**Which thickness of a film with (010) faces brings the band gap of Bi2O3 (P2_1/c) to its target value**

Our aim was to locate the thickness of a film with (010) faces at which Bi2O3 (P2_1/c) has a band gap of 2.782 eV, allowing a deviation of 0.050 eV, and we did this through a series of rSCAN calculations in VASP. All calculations start from structures that had previously been relaxed with PBEsol. The calculations could only be carried out at 4, 8.1, 12.1 and 16.2 Å, so the answer has to be read from these settings.

Our starting point was 16.2 Å, where the calculation gave 2.438 eV.
After the first run, made at an extreme of the range, came out too low, the direction of the search was fixed, and the following run at 12.1 Å produced 2.487 eV.
Since the previous step moved the right way without reaching the target, the next run was placed further on, at 4 Å, giving 3.495 eV.
The target therefore lies between the results at 4 Å and 12.1 Å, so we ran next at 8.1 Å, which lies between them, and obtained 2.748 eV.
This lies within the tolerance, so the search ended here after four runs.